**Share of In replaced by Ga needed for a chosen formation energy in KIn3 (Fm-3m)**

The aim here is to find the share of In replaced by Ga at which KIn3 (Fm-3m) has a formation energy of 0.0002 eV/atom, give or take 0.0070 eV/atom. Each run uses PBEsol in SIESTA. For this, the options are 0, 33.3, 66.7 and 100 %, with nothing outside that list.

We start at 0 %, which gives −0.0591 eV/atom. Run one used an extreme setting, and its value was too low. That leaves settings on one side only, and 66.7 % comes next, giving 0.0228 eV/atom. The last two runs, joined by a straight line, suggest about 48 %. At 33.3 %, the nearest setting on offer, the result is −0.0124 eV/atom. Between 33.3 % and 66.7 %, two adjacent settings, the result passes 0.0002 eV/atom, yet neither one lands within tolerance. The nearest is 33.3 %, giving −0.0124 eV/atom. A linear estimate places the crossing near 45 %.

For reference, the runs described so far are collected below in the order in which they were made.

| share replaced (%) | formation energy (eV/atom) |
|---|---|
| 0 | −0.0591 |
| 66.7 | 0.0228 |
| 33.3 | −0.0124 |